For CuPd (CsCl type), runs with LDA in VASP 6.6.1 search for the biaxial strain in the (111) plane that brings the volume per atom to 12.485 Å³, within 0.010 Å³. Sampling is restricted to -1.5, -1, -0.5 and 0 %, with nothing in between.

First run: 0 %, giving 12.635 Å³.
It is known that stretching a crystal usually gives it more volume. With the current value too high, that points to −0.5 %, and the run there gives 12.559 Å³.
A straight line through the last two runs reaches the target at about −0.99 %. The nearest available setting, −1 %, gives 12.484 Å³.
The target of 12.485 Å³ is met within the tolerance, and the search is complete after three runs.

The table gives every run in order of execution.

```
strain (%)  volume per atom (Å³)
0                         12.635
−0.5                      12.559
−1                        12.484
```